Task: among 14 crystals that contain germanium, locate one whose band gap lies within 0.100 eV of 2.352 eV. Each candidate gets its own PBE calculation in GPAW. We take structures that were relaxed beforehand with PBEsol, not with the method of these calculations.

Known beforehand for all candidates, the mean atomic mass is:

| candidate | structure | mean atomic mass (u) |
|---|---|---|
| Hf2GeSnO8 | Immm | 56.36 |
| ZrHfGe2O6 | P4/mmm | 51.10 |
| Zr5Ge3 | P6_3/mcm | 84.25 |
| La2Zn3Ni2Pd2Ge3 | P-3m1 | 85.17 |
| Zr2SiGeO8 | Cmm2 | 34.26 |
| GeSeS | I2_12_12_1 | 61.22 |
| Si3Ge3N8 | R-3m | 29.59 |
| HfTiGe2O6 | I4mm | 46.76 |
| SiGeO4 | P2_1/c | 27.45 |
| TiCoGe | P-62m | 59.81 |
| Si3Ge4Sn | Pmm2 | 61.69 |
| GeB12C2 | Cm | 15.09 |
| Au2Ge2Te5 | P3m1 | 130.80 |
| Si4Ge7Sn5 | P3m1 | 75.89 |

Earlier results for crystals that contain germanium show that those with a higher mean atomic mass mostly have a smaller band gap. This guides the choice of candidates.

We start with Zr5Ge3 and get 0.000 eV. That is too low, so we move to a crystal with a lower mean atomic mass: SiGeO4, at 27.45 u. It gives 3.017 eV. We fit a straight line to the last two results and find a mean atomic mass of about 39.97 u. Among the rest, Zr2SiGeO8 (34.26 u) is nearest. It gives 2.412 eV. The calculation for Zr2SiGeO8 returns 2.412 eV, which meets the target after three runs.